## Pressure needed for a given lattice parameter c in TiO2 (I4_1/amd)

At what pressure does the lattice parameter c of TiO2 (I4_1/amd) come to 9.080 Å, within a tolerance of 0.020 Å? Calculations with PBEsol in SIESTA 5.4.2 are used to find out. Calculations for this entry are available only at 0, 4, 8 and 12 GPa.

The opening run is made at 0 GPa and comes out at 9.540 Å. Given that pressure usually shortens the lattice parameters, a result that is too high calls for a move toward 4 GPa. The run there gives 9.405 Å.

A linear estimate from the last two results puts the target near 13.6 GPa, so the next run is at 12 GPa, the closest setting available, and gives 9.089 Å. The value is close enough to the target of 9.080 Å, which ends the search after three runs.